We want the shear strain between [001] and [110] that brings the mean nearest-neighbour distance of La2Al8Ni (P4/mmm) to 2.816 Å, give or take 0.001 Å. Calculations with PBE, run in Quantum ESPRESSO 7.5, are used to find it. Runs can only be done at 0, +1.12, +2.25 and +3.38 %. Nothing in between is available.

At 0 % the calculation returns 2.831 Å. As the opening run used the end-most setting and the result was too high, the search can only go one way from here. +1.12 % gave 2.825 Å. Going the right way, though not yet far enough. At +3.38 % the result is 2.808 Å. Drawing a straight line through the last two points puts the target near +2.3 %. We run the nearest available setting, +2.25 %, and get 2.816 Å. That is within the tolerance of the target, so the search stops here after four runs.